We calculate the volume per atom of 12 crystals of three elements one by one with bond-order in LAMMPS until one reaches 31.689 Å³ within 0.070 Å³.

We start from the known mean atomic mass of the candidates, listed below.

```
candidate,mean atomic mass (u)
ZnCdTe2 (P3m1),108
ZnCd2Te3 (Imm2),112
Cd2TeSe (P-4m2),108
Zn3CdTe4 (P-43m),102
Cd2TeSe (R3m),108
ZnCdTe2 (I-42d),108
ZnCd5Te6 (P3m1),116
ZnCdTe2 (R3m),108
Cd2TeSe (P3m1),108
ZnCdTe2 (Cm),108
ZnCdTe2 (Pmn2_1),108
Cd4Te3Se (P3m1),114
```

Earlier results establish a rule that holds for crystals of three elements: the mean atomic mass and the volume per atom mostly rise together. This rule steers the search.

Our first calculation, for ZnCdTe2 (P3m1), gives a volume per atom of 30.706 Å³. To bring the result up, we take a crystal with a higher mean atomic mass, namely ZnCd2Te3 at 112 u. Its result is 31.670 Å³. The result matches the target within the tolerance, which identifies this crystal as the one sought.